## How the biaxial strain in the (001) plane must be set to reach the wanted density in ZrTi3N4 (Cmmm)

We seek the biaxial strain in the (001) plane at which ZrTi3N4 (Cmmm) has a density of 5.78 g/cm³ (tolerance 0.01 g/cm³). The density is calculated with PET-MAD-S 1.6, using UPET 0.3.1. Calculations can only be run at the following settings: -1.6, -0.8, 0, +0.8 and +1.6 %.

A first calculation at 0 % yields 5.90 g/cm³.

At present the value is too high. It is known that stretching a crystal usually lowers its density, so the search moves to +1.6 %. This gives 5.78 g/cm³.

This is within the tolerance of the target, so the search ends here.